A wanted maximum zone-centre phonon frequency without LO shift for SiC (zinc blende): finding the right biaxial strain in the (001) plane

In this example, the biaxial strain in the (001) plane is sought at which the maximum zone-centre phonon frequency without LO shift of SiC (zinc blende) reaches 812 cm⁻¹, within 1 cm⁻¹. The question is answered by calculations with PBEsol+D3 in SIESTA. Runs are restricted to a fixed set of settings, namely 0, +0.5, +1 and +1.5 %.

The first run is made at +1 %, and a value of 803 cm⁻¹ is obtained. So far the value is too low. One run is not enough to show which way to go, so the calculation is repeated at 0 %, giving 812 cm⁻¹. This is within the tolerance, so the search is complete.